Selecting crystals that contain lithium by minimum direct gap

The minimum direct gap of 14 crystals that contain lithium is calculated one by one with PBE0@PBE in GPAW 26.7.0 until one comes to 4.866 eV within 0.200 eV. Before these calculations, all structures had been relaxed with PBEsol.

The candidates and their mean atomic masses, known in advance:

```
candidate,structure,mean atomic mass (u)
LiMg14SbO16,P4/mmm,23
LiMgAs,half-Heusler,35
LiSbS2,R-3m,48
SrLi4Se2Cl2,P4/mmm,38
LiMgN,half-Heusler,15
Li4SnO4,P-1,23
LiClO4,Cmcm,18
LiNbO3,P6_3,30
LiNbCl6,R-3,39
LiBeAs,P4/nmm,30
Li2CO3,C2/c,12
LiAg7O4,C2/m,69
LiAg3S2,Ibam,66
Li2ZrMoO6,R3,30
```

Among crystals that contain lithium, a higher mean atomic mass has mostly gone with a smaller minimum direct gap in earlier results. The choice of the next candidate relies on this, within crystals that contain lithium only.

First candidate: Li2CO3, giving 8.143 eV.

The next candidate, LiNbCl6, has a higher mean atomic mass of 39 u and gives 4.483 eV.

By linear estimate from the last two results, the target lies near a mean atomic mass of 36 u. The closest remaining candidate, LiMgAs at 35 u, gives 3.132 eV.

The result for LiMgAs moved away from the target, against the rule of thumb, so the mean atomic mass is not all that counts. The search continues. The next candidate, Li4SnO4, has a lower mean atomic mass of 23 u and gives 4.925 eV.

With this result the crystal meets the target of 4.866 eV, after four runs in all.